**Finding the isotropic strain that gives Mg2Ge (antifluorite) a target volume per atom**

At which isotropic strain does the volume per atom of Mg2Ge (antifluorite) reach 18.9 Å³, within 0.3 Å³? We answer this with PBEsol calculations in the unnamed code. Our choice is restricted to -5.76, -3.12, -1.25, -0.76 and 0 %, because these are the only settings at which a run can be done.

The starting run at -3.12 % comes out at 19.5 Å³. At this point the value is too high. Recall that a stretched lattice has more volume per atom. Following this, we move to -5.76 %, which gives 18.0 Å³. Here the search ends without a match. The results for -5.76 % and -3.12 % lie on either side of 18.9 Å³, and both are outside the tolerance. The better of the two is -3.12 %, at 19.5 Å³. Linear interpolation puts the target at about -4.18 %.